At what biaxial strain in the (010) plane does Zn4Cd2SnPbTe8 (Pm) have an in-plane stress of 0.535 GPa, within 0.100 GPa? Calculations with PET-MAD-S 1.6 in UPET answer this. The data cover the settings -2.4, -1.2, +1.2 and +2.4 % and no others.

Starting at −2.4 % yields −1.303 GPa. It is known that more stretching needs more tensile stress. With the current value too low, the next run uses +1.2 % and yields 0.593 GPa. That result meets the target of 0.535 GPa within the tolerance, so no further runs are needed. By interpolation, the setting for exactly 0.535 GPa is about +1.09 %.